The aim is to find the pressure at which the lattice parameter a of MgPbSe2 (I4/mcm) reaches 7.5145 Å, within 0.0100 Å. Calculations with MACE-MPA-0 in MACE 0.3.16 are used to answer this. Calculations are available only at 0, 1, 2 and 4 GPa, so the question can be answered only for these settings.

The first run, at 0 GPa, gives 7.5761 Å. It is known that pressure usually shortens the lattice parameters. With the current value too high, the search therefore continues at 2 GPa, where the result is 7.4531 Å.

Drawing a straight line through the two most recent results puts the target near 1.0 GPa. The closest setting that can be used, 1 GPa, yields 7.5112 Å. Since the target of 7.5145 Å is met within the tolerance, the search stops here.